## Adjustment of thickness of a film with (10-10) faces to reach the required mean nearest-neighbour distance of Zr2InC (P6_3/mmc)

For Zr2InC (P6_3/mmc), the thickness of a film with (10-10) faces is varied until the mean nearest-neighbour distance equals 2.43 Å within 0.01 Å. Each run is a SevenNet-l3i5 calculation in SevenNet. Calculations can be carried out for 5.8, 8.7, 11.5 and 14.4 Å only, and at no other setting.

A first calculation at 14.4 Å returns 2.49 Å. The first run used an end setting of the range and the result was too high. Only settings on one side remain. The next run uses 11.5 Å, which gives 2.48 Å. The last step went in the right direction but not far enough. The next run is at 8.7 Å, further on. It gives 2.47 Å. The step was too small. Going further, to 5.8 Å, gives 2.43 Å. The target of 2.43 Å is met at 5.8 Å, with 2.43 Å.